Which of these 12 crystals with the rock-salt structure that contain oxygen has an elastic constant C12 of 38.0 GPa, within 4.0 GPa? To answer that, the candidates were calculated one at a time with MACE-MPA-0 in MACE.

We already have the volume per atom of each candidate from previous calculations. They are:

| candidate | volume per atom (Å³) |
|---|---|
| SrO | 17.552 |
| CeO | 15.488 |
| EuO | 16.420 |
| LaO | 16.581 |
| ZnO | 10.179 |
| TiO | 9.661 |
| CaO | 14.105 |
| MgO | 9.640 |
| CuO | 9.440 |
| BaO | 21.844 |
| GeO | 13.697 |
| PbO | 18.330 |

The choice is guided by earlier results for crystals with the rock-salt structure that contain oxygen: in those, a larger volume per atom mostly came with a lower elastic constant C12. The search begins with LaO. Its elastic constant C12 is 109.9 GPa. The result is above the target. I therefore moved to a crystal with a larger volume per atom, namely BaO (21.844 Å³), which gives 38.9 GPa. This crystal is the answer, since its result is within the tolerance of the target.